The goal is a crystal with a mean nearest-neighbour distance of 2.60 Å. A deviation of up to 0.03 Å is accepted. There are 9 crystals that contain aluminium to choose from. We calculate them one by one with PBE in the unnamed plane-wave code. The known mean atomic mass of the candidates is as follows.

| candidate | structure | mean atomic mass (u) |
|---|---|---|
| TaAlO4 | Cmc2_1 | 45.32 |
| Al2Ga2Sb3As | R3m | 79.20 |
| Al2Ga2AsPN2 | P2 | 40.91 |
| Al3GaB2N6 | Cm | 21.36 |
| AlRh | R-3m | 64.95 |
| AlCo | CsCl type | 42.96 |
| ScAlIn2O4 | P-3m1 | 45.70 |
| AlSn | C2/m | 72.85 |
| Al2GaAs2P | Cm | 50.75 |

The choice follows a trend seen in earlier results for crystals that contain aluminium. Those with a higher mean atomic mass mostly have a larger mean nearest-neighbour distance.

For AlCo, the first candidate, the mean nearest-neighbour distance is 2.47 Å. This is too low. So a crystal with a higher mean atomic mass is next: ScAlIn2O4, with a mean atomic mass of 45.70 u. It gives 2.10 Å. The result for ScAlIn2O4 moved away from the target. This goes against the rule of thumb. So the mean atomic mass is not all that counts. The search goes on. Since the result is too low, AlSn comes next. Its mean atomic mass of 72.85 u is higher. The calculation gives 2.82 Å. A linear estimate from the last two results points to a mean atomic mass near 64.55 u. The closest remaining candidate is AlRh (64.95 u). Its result is 2.59 Å. This crystal meets the target of 2.60 Å. No more candidates need testing.